We want the pressure at which the volume per atom of BAs (zinc blende) comes to 13.1 Å³, give or take 0.1 Å³. Calculations with PBEsol in GPAW should tell us. For this study, runs are limited to 0, 3, 6 and 12 GPa, with nothing in between.

The first run, at 0 GPa, gives 13.6 Å³.

So far the result is too high. We know that pressure lowers the volume per atom, so that points to 6 GPa as the next setting. It gives 13.1 Å³. That is inside the tolerance, so the search stops here after two runs.